Which of 9 crystals that contain sulfur has a density of 5.147 g/cm³, within 0.090 g/cm³? We calculate the density with r2SCAN in VASP, one candidate at a time. We already have the mean atomic mass for each crystal, as follows.

```
candidate      structure  mean atomic mass (u)
ZnCd2Se2S             Cm                    80
ScAgTeS             Pmm2                    78
Mg3PbS4              R3m                    51
K5AgS3             P-62m                    44
InAgS2             I-42d                    72
Cd3Pb3SeS5          P3m1                   100
ZrSnTeS3            P2_1                    72
Li2MgSnSe3S           Pc                    53
MgCd6Hg5Te6S6       P31m                   111
```

We can use a trend from earlier results for crystals that contain sulfur: those with a higher mean atomic mass mostly show a higher density. Starting with MgCd6Hg5Te6S6, we obtain 6.087 g/cm³. Because the last result is too high, the next choice is Cd3Pb3SeS5, a crystal with a lower mean atomic mass (100 u). It gives 5.483 g/cm³. Since the result is above the target, the next candidate should have a lower mean atomic mass. We choose ZnCd2Se2S (80 u), which gives 5.197 g/cm³. With this result inside the tolerance, the search stops here, after three runs.